At which pressure does the lattice parameter a of Si2Ge3Sn2C (R3m) come to 3.891 Å, within 0.003 Å? I answered this with calculations using r2SCAN in VASP 6.6.1. Only 0, 1, 2 and 3 GPa can be used as settings.

At 0 GPa, the first calculation yields 3.948 Å. I found the value to be too high. As pressure usually shortens the lattice parameters, the next setting to try was 2 GPa, and it gave 3.908 Å. A straight line through the last two runs reaches the target at about 2.8 GPa. The nearest available setting is 3 GPa, which gives 3.889 Å. This is within the tolerance of the target, so I stopped the search here.